# Search over pressure for a set volume per atom in CoRuSi4 (P4/mmm)

Target: a volume per atom of 12.53 Å³ for CoRuSi4 (P4/mmm), within 0.05 Å³. The setting varied is pressure, and each run uses LDA in VASP. No settings other than 0, 4, 8 and 16 GPa are available for calculation.

First run: 13.42 Å³ at 0 GPa. With the result too high and given that pressure lowers the volume per atom, the search moves to 4 GPa: 13.16 Å³. The straight line through the two most recent runs meets the target at about 13.7 GPa. At 16 GPa, the nearest setting, the result is 12.52 Å³. That meets the target of 12.53 Å³ within the tolerance, and the search stops after three runs.